### Searching crystals that contain gallium for a target effective electron mass

This section searches 14 crystals that contain gallium for an effective electron mass of 0.164 mₑ, with a tolerance of 0.010 mₑ. Each candidate is calculated in turn with PBE+D4 using CP2K. All calculations start from structures relaxed beforehand with PBE.

The following table reports the band gap of each candidate from earlier calculations.

| candidate | structure | band gap (eV) |
|---|---|---|
| Al2GaInO6 | Cm | 2.489 |
| Al2Ga5InP8 | Cm | 1.168 |
| AlGa2InO6 | Cm | 1.635 |
| CsRbGa2S4 | C2 | 2.842 |
| AlGa5N6 | R3 | 2.088 |
| Ga3AlN4 | R-3m | 1.063 |
| GaAlAs2 | P3m1 | 0.722 |
| Ga3As2P | Imm2 | 0.528 |
| Al5GaAs6 | Pmm2 | 1.406 |
| Al5Ga4In3As12 | P1 | 0.537 |
| AlGa5As6 | R3 | 0.358 |
| Al2Ga5InN8 | Cm | 1.623 |
| AlGa2InO6 | R3 | 2.332 |
| Ga2InAsP2 | Imm2 | 0.435 |

For crystals that contain gallium, earlier results indicate that the band gap and the effective electron mass mostly rise together: a larger band gap tends to accompany a larger effective electron mass. The choice of candidates follows this.

Starting with CsRbGa2S4, the effective electron mass is found to be 0.322 mₑ.

Too high a value calls for a smaller band gap, so Al2Ga5InN8 (1.623 eV) follows. It gives 0.176 mₑ.

This result is too high, so the next candidate has a smaller band gap: Al5GaAs6, with 1.406 eV. It gives 0.101 mₑ.

The search ends without a match. According to the results obtained and the rule guiding the search, the wanted crystal should have a band gap between 1.406 eV and 1.623 eV, yet no candidate still untried falls in this range. The nearest value, 0.176 mₑ, belongs to Al2Ga5InN8.